The maximum zone-centre phonon frequency without LO shift of InCu3O2 (R-3m) depends on the biaxial strain in the (0001) plane. We look for the setting that gives 613.1 cm⁻¹, within 2.0 cm⁻¹. Each run uses PBEsol in the unnamed plane-wave code. We can run the calculation only at 0, +1.2, +2.4 and +3.6 %.

We begin with 0 %. This gives 609.6 cm⁻¹.

With the first run placed at the extreme end of the range and its result too low, the search could only move in one direction. +1.2 % was therefore tried next, giving 619.1 cm⁻¹.

The target of 613.1 cm⁻¹ sits between the results of 0 % and +1.2 %, two adjacent settings. Neither is close enough. So the search stops here. The nearer one is 0 %, which gives 609.6 cm⁻¹. A straight line between them meets the target at about +0.4 %.